**H4SeCN2 (Pmc2_1): choosing the pressure to reach a given band gap**

Calculations with VASP 6.6.1 at the DD-r2SCANH level were used to find the pressure for which the band gap of H4SeCN2 (Pmc2_1) lies within 0.04 eV of 4.94 eV. I took the structures from an earlier relaxation with HSE06+D3. Only a fixed set of settings could be run, namely 0, 1, 2 and 3 GPa.

A first run at 0 GPa resulted in 5.54 eV. At the extreme setting used first, the result came out too high. This left settings on one side only, and the following run, at 2 GPa, gave 5.06 eV. Going further in the same direction, to 3 GPa, gave 4.85 eV. The search ended without a match. The target of 4.94 eV falls between the results for the neighbouring settings 2 GPa and 3 GPa, but both lie outside the tolerance. I report 3 GPa as the closest, at 4.85 eV, and linear interpolation places the target near 2.6 GPa.

I list the runs here in the order in which they were performed.

| pressure (GPa) | band gap (eV) |
|---|---|
| 0 | 5.54 |
| 2 | 5.06 |
| 3 | 4.85 |